The volume per atom should be 17.9 Å³, within 0.3 Å³. Candidates: 8 crystals of space group Pmmn, calculated in turn with optB88-vdW in CP2K. The table lists the mean atomic mass, known beforehand, for each candidate.

```
candidate,mean atomic mass (u)
ZrTiSi2,49
Hf2CN,96
CaCu2O3,36
ZrTiC2,41
VWS4,61
RhSBr,72
RuB2,41
ZrTiGe2,71
```

Among crystals of space group Pmmn, a higher mean atomic mass has mostly gone with a larger volume per atom in earlier results. The search uses this to pick candidates.

Run 1, ZrTiGe2: 18.3 Å³. Too high, so a crystal with a lower mean atomic mass is next: ZrTiSi2 (mean atomic mass 49 u). It gives 16.9 Å³. Drawing a straight line through the last two results gives about 65 u for the mean atomic mass. Of those left, VWS4 (61 u) is nearest: 17.9 Å³. That is within the tolerance around the target of 17.9 Å³, so this crystal is the answer. The search took three runs.